The question is which pressure brings the density of SrHfTi2O6 (R32) to 6.50 g/cm³ within 0.01 g/cm³. It is answered by runs with PBE in the unnamed plane-wave code. Runs are possible only at 0, 1.5, 3 and 6 GPa.

At 0 GPa, the first calculation gives 6.37 g/cm³.

So far the value is too low. It is known that pressure raises the density. This points to 1.5 GPa as the next setting. The result is 6.44 g/cm³.

A straight line through the last two runs reaches the target near 2.8 GPa. The nearest available setting is 3 GPa, which gives 6.50 g/cm³.

This lies within the tolerance. The search ends after three runs.